Finding the pressure that gives BaO2 (I4/mmm) a wanted effective hole mass

At which pressure does the effective hole mass of BaO2 (I4/mmm) reach 2.52 mₑ, within 0.01 mₑ? To answer this, calculations with PBEsol in VASP are run at several settings. Runs can be made at 0, 2.5, 5, 7.5 and 10 GPa, but not at values in between or beyond these.

A first calculation at 0 GPa returns 2.68 mₑ.

An extreme setting was used for the first run, and the value it produced is too high. This leaves settings on one side only, and the natural next step is 2.5 GPa. That run gives 2.63 mₑ.

A linear estimate from the last two runs places the target at roughly 8.0 GPa, so the next run is at the nearest available setting, 7.5 GPa. It gives 2.55 mₑ.

If the last two results are joined by a straight line, the target falls at about 9.4 GPa. The closest setting on offer is 10 GPa, which gives 2.52 mₑ.

That is within the tolerance around the target of 2.52 mₑ, which brings the search to an end.